Target: a density of 5.931 g/cm³ for As (R-3m), to within 0.005 g/cm³. Variable: strain along [1-100] under uniaxial stress. Calculations: PBE+D4, CP2K. Calculations are available only at -2.4, -1.2, 0, +1.2 and +2.4 %.

The first run, at -1.2 %, gives 5.979 g/cm³. The result is too high. The next setting, 0 %, was taken on the side indicated by the fact that stretching a crystal usually lowers its density. It gave 5.957 g/cm³. A straight line through the last two runs reaches the target at about +1.4 %. The nearest available setting is +1.2 %, which gives 5.929 g/cm³. This satisfies the tolerance for the target value 5.931 g/cm³, and the search ends after three runs.